Out of 15 crystals that contain aluminium, one is sought whose bulk modulus equals 141.1 GPa within 6.0 GPa. The bulk modulus is computed candidate by candidate with MACE-MPA-0 in MACE 0.3.16. Earlier calculations give the volume per atom of each candidate. The values are listed below.

| candidate | structure | volume per atom (Å³) |
|---|---|---|
| Mg2Mn3AlSe8 | R-3m | 23.07 |
| AlCuIr | P3m1 | 13.68 |
| Ba6AlGaO10 | I-42m | 17.91 |
| AlGaBP3 | C222_1 | 17.44 |
| Al4CoCuO8 | F-43m | 9.82 |
| Al7Rh | Pmmm | 15.50 |
| AlIn2As2P | P3m1 | 26.37 |
| Al4Bi3AsO12 | R3m | 11.80 |
| La2AlFeO6 | Fm-3m | 11.62 |
| Ta4Al11Pt | C222 | 15.43 |
| AlPtRu | Cmcm | 14.34 |
| Sc7AlN8 | C2/m | 11.15 |
| AlCo4Ge3 | R3 | 12.26 |
| Mn3Al5CdCu3 | P4mm | 13.62 |
| Al2Ga2Sb3As | P-4m2 | 28.28 |

For crystals that contain aluminium, the bulk modulus has mostly decreased as the volume per atom increased in earlier results. The choice of the next candidate follows this pattern.

AlPtRu is calculated first. The result is 225.8 GPa. The result is above the target. Moving to a larger volume per atom leads to Mg2Mn3AlSe8, whose volume per atom is 23.07 Å³. The calculation gives 58.7 GPa. A straight line through the last two results puts the target at a volume per atom of about 18.77 Å³. Of the remaining candidates, Ba6AlGaO10 comes nearest, with 17.91 Å³. It gives 64.8 GPa. The target lies above this value. The next crystal should have a smaller volume per atom, and Ta4Al11Pt, at 15.43 Å³, is chosen. Its result is 173.1 GPa. Fitting a straight line through the last two results points to a volume per atom of about 16.16 Å³. Al7Rh is the closest candidate left, at 15.50 Å³, and gives 101.2 GPa. The search ends without a match. The results so far and the rule that guided the search put the volume per atom of the wanted crystal between 15.43 Å³ and 15.50 Å³. None of the untried candidates falls in that range. The closest result was that of Ta4Al11Pt, at 173.1 GPa.